### Pressure as a means of adjusting the density of SiS2 (2H-MoS2 type)

Calculations with PBE+D3(BJ) in the unnamed code were used to find the pressure at which SiS2 (2H-MoS2 type) has a density of 4.20 g/cm³, within 0.09 g/cm³. Only the settings -1, 0, 1.8, 4.2, 9, 18, 30, 45 and 60 GPa can be computed.

At 0 GPa, the first calculation gave 2.92 g/cm³. So far the result is too low. It is known that pressure raises the density. The search therefore moves to 9 GPa. There the value is 3.37 g/cm³. From the last two runs, a linear estimate puts the target at about 25.6 GPa. The run at the nearest setting, 30 GPa, yielded 3.94 g/cm³. The last two runs define a straight line that meets the target at roughly 39.6 GPa. The nearest setting we could use was 45 GPa, and it gave 4.26 g/cm³. This meets the tolerance. In total, the search required four runs.